# Tuning the maximum zone-centre phonon frequency without LO shift of AlN (wurtzite) by pressure

We look for the pressure that brings the maximum zone-centre phonon frequency without LO shift of AlN (wurtzite) to 752.70 cm⁻¹, to within 2.00 cm⁻¹, with PBEsol calculations run in Quantum ESPRESSO. The available settings are 0, 2.5, 5 and 10 GPa, and no others.

A first calculation at 0 GPa yields 715.42 cm⁻¹. An extreme setting was tried first. Its result falls short of the target, which leaves settings on one side only. Next: 2.5 GPa, with 725.27 cm⁻¹. A linear estimate based on the last two runs gives about 9.5 GPa. The closest setting available is 10 GPa, with 753.29 cm⁻¹. That meets the target 752.70 cm⁻¹ within the tolerance. Search complete after three runs.